We want the share of Ge replaced by Sn at which ZnGeO3 (Ibam) has a lattice parameter b of 11.7356 Å, within 0.0700 Å. To find it, runs are made with MACE-MPA-0 in MACE. The choice of settings is limited to 0, 25, 50, 75 and 100 %, and no further values can be calculated.

Starting at 50 %, we obtain 11.1262 Å. The value is too low. A single run cannot tell us in which direction to move, so we try 0 % next, which gives 10.3066 Å. The direction was wrong, so we try 75 %, on the opposite side. The result is 11.2855 Å. The last step helped but did not reach the target. The next run, further along at 100 %, gives 11.6893 Å. That is close enough to the target to count, and the search ends here.